Target: a density of 4.02 g/cm³ within 0.20 g/cm³, among 13 crystals of three elements. Each candidate was calculated individually with PET-OMat-S+D3(BJ) using UPET. The mean atomic mass of each candidate, known beforehand, is listed below.

```
candidate	structure	mean atomic mass (u)
Hg2TeSe	R3m	151.94
W4Se5S3	P3m1	102.20
SiGeP2	P3m1	40.67
CaLiSb	P4/nmm	56.26
Sn3Se4S2	P-3m1	81.79
GaIn2N3	P3m1	56.90
MgTi2O5	Cmcm	25.00
Mo4Se3S5	Cm	65.08
Al5InSb6	C222	81.69
Al3InP4	I-42m	39.96
Ga4Se3S	R3m	68.48
Ti3VO8	Cm	26.88
Hf5GeN8	Pm	76.94
```

Within crystals of three elements, earlier results link a higher mean atomic mass to a higher density in most cases. The candidates were chosen on this basis. First, Al3InP4 was calculated. The result is 3.10 g/cm³. Since the value falls short of the target, CaLiSb was taken next because of its higher mean atomic mass of 56.26 u. The result is 3.94 g/cm³. CaLiSb yields 3.94 g/cm³ and thus reaches the target of 4.02 g/cm³ after two runs.